Using PET-OMat-S in UPET 0.3.1, we search for the biaxial strain in the (0001) plane at which the density of Cr5Te8 (P-3m1) equals 6.442 g/cm³, give or take 0.010 g/cm³. Since calculations could be done at -2, -1, 0, +1 and +2 % only, the question must be answered among these values.

We begin at 0 % and obtain 6.501 g/cm³.

At present the result is too high. We know that stretching a crystal usually lowers its density, and this points towards +2 %. That setting gives 6.377 g/cm³.

Fitting a straight line to the last two runs puts the target at about +1.0 %. We take +1 %, as close as we can get, and find 6.440 g/cm³.

That is close enough to 6.442 g/cm³, and the search stops after three runs.